**Adjusting the ionisation energy of BiSb3Te2Se4 (single layer) by biaxial strain in its plane**

Calculations with PBE in PySCF are carried out at several settings of biaxial strain in its plane in order to determine where the ionisation energy of BiSb3Te2Se4 (single layer) reaches 5.763 eV, within 0.008 eV. The set of admissible settings is restricted to -1.6, -0.8, 0, +0.8 and +1.6 %.

An initial calculation at 0 % yields 5.785 eV. As the value is too high and its dependence on the setting is not yet known, the next run is made at +0.8 %, with the result 5.832 eV. The last step went in the wrong direction, so the next run is made on the other side, at -1.6 %. It gives 5.701 eV. On a linear estimate from the last two runs, the target lies near -0.46 %. The closest setting available is -0.8 %, and the result there is 5.743 eV. For the neighbouring settings -0.8 % and 0 %, the calculated values enclose the target of 5.763 eV. Neither is within the tolerance, so the search closes without a result. The closest value, 5.743 eV, belongs to -0.8 %, and a linear estimate places the target near -0.42 %.

For reference, all runs described above are summarised below in chronological order.

| strain (%) | ionisation energy (eV) |
|---|---|
| 0 | 5.785 |
| 0.8 | 5.832 |
| -1.6 | 5.701 |
| -0.8 | 5.743 |